Which biaxial strain in the (001) plane gives ScN (rock salt) the wanted density

Using PW91 in VASP 6.6.1, I searched for the biaxial strain in the (001) plane at which ScN (rock salt) has a density of 4.162 g/cm³, to within 0.007 g/cm³. The available runs cover 0, +0.75, +1.5 and +2.25 % and nothing in between.

Starting at +2.25 %, I obtain 4.118 g/cm³. At this point the value was too low, and it is known that stretching a crystal usually lowers its density. Following that, I tried +1.5 %, which gave 4.163 g/cm³. This lies close enough to the target of 4.162 g/cm³, and I stopped after two runs.